For TiSi2C3 (I-4m2), we are looking for the biaxial strain in the (001) plane that gives a density of 3.471 g/cm³ within 0.008 g/cm³. Each run is a PET-OMat-S calculation in UPET 0.3.1. Only -2, -1, 0, +1 and +2 % are open to us as settings for the runs.

At 0 %, the starting point, the result is 3.388 g/cm³.

Our current value is too low, and stretching a crystal usually lowers its density. That tells us which side to search, so the next setting was -2 %, giving 3.474 g/cm³. That result falls inside the tolerance, which completes the search.